Calculations with MACE-MPA-0 in MACE are used to find the biaxial strain in the (0001) plane at which MgHgSe2 (R3m) has a maximum zone-centre phonon frequency without LO shift of 259.5 cm⁻¹, within 0.5 cm⁻¹. Runs are possible only at the following settings: -1.6, -0.8, 0, +0.8 and +1.6 %.

A first run is made at 0 % and gives 261.6 cm⁻¹. The value exceeds the target. Since the direction is not known from a single run, a second run is made at -0.8 %, giving 264.0 cm⁻¹.

A linear estimate from the last two runs places the target at about +0.70 %. The run is made at +0.8 %, the nearest available setting, and gives 259.2 cm⁻¹. With this, 259.5 cm⁻¹ is reached within the tolerance, and no further setting is tried.